The question for PtSn2Se2S4 (P3m1) is at which pressure its lattice parameter a reaches 3.690 Å, within 0.001 Å. I am answering it with PBE+D3(BJ) calculations in GPAW. I have set up calculations at 0, 1, 2, 3 and 4 GPa only. Settings between these values are not possible.

At 0 GPa I get 3.696 Å. The value so far was too high. Since pressure usually shortens the lattice parameters, I moved to 2 GPa, on the side this points to, and obtained 3.684 Å. On a linear estimate through the last two runs, the target lies at about 1.0 GPa. I used 1 GPa, the nearest available, and obtained 3.690 Å. Since this is within the tolerance, no further runs were needed.